Identifying a crystal with a given electron affinity among films that contain manganese

Which of the 9 films that contain manganese has an electron affinity of 4.951 eV, within 0.030 eV? To answer this, candidates were calculated one after another with PBE in GPAW 26.7.0. Prior calculations have established the mean nearest-neighbour distance of all the candidates, and we summarise them as follows.

```
candidate       crystal structure                     film  mean nearest-neighbour distance (Å)
LiMnS2(11-20)                R-3m                    7.0 Å                                 2.38
Mn2HgS3(100)                 Imm2                    4.1 Å                                 2.37
MnCdPI(11-20)                P3m1                    3.9 Å                                 2.58
Sr3Mn2O5(001)                   –  13 Å, Mn at the surface                                 2.30
MnCdTe2(100)               Pmn2_1                    9.2 Å                                 2.72
MnZnSO(11-20)                P3m1                    5.5 Å                                 2.04
MgMnS2(010)                    Cm                    7.3 Å                                 2.40
NaMnF4(001)                P2_1/c                   11.2 Å                                 1.93
RbMnBr3(10-10)           P6_3/mmc                   13.2 Å                                 2.88
```

Among films that contain manganese, earlier results show that a larger mean nearest-neighbour distance generally goes with a smaller electron affinity. This trend guided the choice of candidates.

The search started with MnCdTe2(100), yielding 4.141 eV. To raise the value, a candidate with a smaller mean nearest-neighbour distance was selected. MnZnSO(11-20), with 2.04 Å, gave 3.932 eV. Contrary to the rule of thumb, the value for MnZnSO(11-20) lies further from the target, so the mean nearest-neighbour distance is not all that matters. The search was continued. With the result below the target, the search moved to NaMnF4(001), whose mean nearest-neighbour distance is smaller at 1.93 Å, and obtained 4.960 eV. As the value lies within the tolerance, this is the crystal sought, found after three runs.